The aim was to find the strain along [0001] under uniaxial stress for which Ti3V2Ge3 (P6_3/mcm) has a transverse strain of -0.16 %, to a tolerance of 0.02 %. Calculations were carried out with PBE in VASP. Runs are available at -1.6, -0.8, +0.8 and +1.6 % and at no other settings.

The first calculation, at -1.6 %, gave 0.19 %.

It is known that a crystal that is stretched in one direction usually shrinks across it. With the current value too high, the search moved to +0.8 %, where the result was -0.09 %.

From a linear estimate through the last two runs, the target should be reached at roughly +1.40 %. At +1.6 %, the closest accessible setting, the value was -0.17 %.

The result is within the tolerance, and no further runs were needed. In total the search took three runs.